# A target effective electron mass among crystals of space group Immm

The question: which of 13 crystals of space group Immm has an effective electron mass of 0.35 mₑ, within 0.02 mₑ? The effective electron mass is calculated with PBEsol in the unnamed code, for one candidate at a time.

We start from known values. Earlier calculations give the band gap listed here for each candidate.

| candidate | band gap (eV) |
|---|---|
| BaSr3O8 | 2.572 |
| Si3SnO8 | 3.560 |
| AlIn2N3 | 0.908 |
| NaLiCu2S2 | 1.501 |
| Mg3Cd2O5 | 1.383 |
| NaLi2F3 | 7.470 |
| Sr2CaF6 | 6.933 |
| NaLiCu2O2 | 1.461 |
| Y2Se3 | 1.122 |
| NaLiCu2Se2 | 0.793 |
| Sc4GaN5 | 0.333 |
| SrZn2O3 | 1.295 |
| Mg3ZnF8 | 5.439 |

Among crystals of space group Immm, a larger band gap mostly goes with a larger effective electron mass. We use this to choose the next candidate.

First up is Y2Se3, with a result of 0.38 mₑ. A smaller band gap should bring the value down. So we try NaLiCu2Se2, at 0.793 eV. The result is 0.37 mₑ. The search ends here. This crystal is the one.